We determine the biaxial strain in the (0001) plane at which K2GeF6 (P-3m1) has a static permittivity of 8.95. The tolerance is 0.09. Calculations use PBEsol as implemented in VASP. Calculations are available only at -1.2, 0, +1.2 and +2.4 %.

We begin with 0 %, which gives 7.50. This value is too low. One run does not show the direction, so we try +2.4 %. It gives 8.89. The search is complete after two runs, as this result lies within the tolerance.